The aim was to identify, among 11 crystals of space group P6_3/mmc, a crystal whose mean nearest-neighbour distance is 2.467 Å to within 0.030 Å, with each candidate calculated in turn by r2SCAN+SOC in the unnamed plane-wave code. The mean atomic mass of each candidate, which was already known, is listed in the following table.

| candidate | mean atomic mass (u) |
|---|---|
| VP | 41 |
| Ti3AlC2 | 32 |
| Ni3Sb | 74 |
| Hf2S | 130 |
| IrB2 | 71 |
| VIr3 | 157 |
| MgAu3 | 154 |
| Nb3AlC2 | 55 |
| Na2MgHg | 68 |
| LiAuSe | 94 |
| Ti2S | 43 |

Among crystals of space group P6_3/mmc, a higher mean atomic mass has mostly gone with a larger mean nearest-neighbour distance in earlier results, and the choice of candidates is guided by this. We began with Na2MgHg, whose mean nearest-neighbour distance comes out as 3.024 Å. With the result above the target, we turned to Ti3AlC2, whose mean atomic mass of 32 u is lower, and found 2.230 Å. On a linear estimate from the two most recent results, the target corresponds to a mean atomic mass near 43 u. The closest remaining candidate is Ti2S, at 43 u. Its result is 2.467 Å. Since this lies within the tolerance, this crystal is the one that was looked for, and three runs were needed in all.